This brief looks among 12 crystals that contain antimony for one with an effective electron mass of 0.09 mₑ, with a tolerance of 0.01 mₑ. Runs use HSE06 in VASP, one candidate at a time.

The table below lists the minimum direct gap of every candidate, taken from earlier calculations.

| candidate | structure | minimum direct gap (eV) |
|---|---|---|
| ZrIrSb | half-Heusler | 2.60 |
| GaAlSb2 | P3m1 | 0.92 |
| MgVSbO6 | Cm | 3.56 |
| HfIrSb | half-Heusler | 1.85 |
| ZnAlSbSe | R3m | 0.95 |
| Al6SbAs4P | P3m1 | 1.26 |
| GaCdSbSe | R3m | 0.89 |
| CsZnSb | P-6m2 | 1.15 |
| AgSbSeS | R3m | 1.31 |
| CsNa2Sb | Heusler | 1.33 |
| Ga3InSb4 | P-43m | 0.44 |
| Ba2BiSbO6 | R-3 | 4.00 |

I rely on a trend from earlier results for crystals that contain antimony: those whose minimum direct gap is larger mostly have an effective electron mass that is larger. Starting with HfIrSb, I obtain 0.30 mₑ. Too high. I pick CsNa2Sb, with a smaller minimum direct gap of 1.33 eV, and get 0.29 mₑ. The result is above the target. Next is CsZnSb, whose minimum direct gap is smaller at 1.15 eV. It gives 0.09 mₑ. This is the crystal I was looking for, so the search ends here.